**W3MoSi8 (P2/m): volume per atom controlled by biaxial strain in the (010) plane**

Which biaxial strain in the (010) plane gives W3MoSi8 (P2/m) a volume per atom of 14.16 Å³, to within 0.07 Å³? r2SCAN runs in GPAW settle this. Only the settings -3, -1.5, 0, +1.5 and +3 % are available for runs.

The first run, at 0 %, gives 13.47 Å³. The result so far is too low. As stretching a crystal usually gives it more volume, the search moves to +1.5 %, which yields 13.81 Å³.

Drawing a straight line through the last two results puts the target near +3.0 %. The run at +3 %, the nearest setting, gives 14.15 Å³. The result is close enough to 14.16 Å³, and the search is complete after three runs.

Summary of all runs, in chronological order:

```
strain (%)  volume per atom (Å³)
0                          13.47
1.5                        13.81
3                          14.15
```